Here is the question. At which strain along [11-20] under uniaxial stress does the volume per atom of Cd2Sb2Te5 (P-3m1) reach 29.697 Å³, within 0.009 Å³? We answer it with PBE+D3(BJ) calculations in VASP 6.6.1. The catch is that runs exist for 0, +0.75, +1.5 and +2.25 % and for nothing in between.

First try: 0 %. That gives 29.581 Å³.

Right now we are too low. From physics, stretching a crystal usually gives it more volume. So the next run should use +1.5 %. That run gives 29.699 Å³. That result falls inside the tolerance. The search ends here, with two runs in total.